Which of 8 crystals of space group P4/mmm has a mean nearest-neighbour distance of 2.556 Å, within 0.030 Å? We calculate the mean nearest-neighbour distance for one candidate at a time, with rVV10 in VASP. We start from the mean atomic mass, which is known for all candidates:

| candidate | mean atomic mass (u) |
|---|---|
| CdPbSe2 | 119 |
| Al4Ni3Pt | 60 |
| CdSnSe2 | 97 |
| MgPb3O4 | 89 |
| Mg3BN3 | 18 |
| Ge2TeS | 76 |
| CdGeSe2 | 86 |
| GePbSe2 | 109 |

Earlier results hold a useful hint for crystals of space group P4/mmm. Those with a higher mean atomic mass tend to have a larger mean nearest-neighbour distance. So the mean atomic mass guides the search.

We begin with CdPbSe2 and obtain 3.018 Å. The value is above the target. Next comes CdGeSe2, whose mean atomic mass is lower at 86 u. The result is 2.881 Å. This lies above the target. So we move to a lower mean atomic mass. Al4Ni3Pt has 60 u and gives 2.541 Å. With this crystal the search is complete.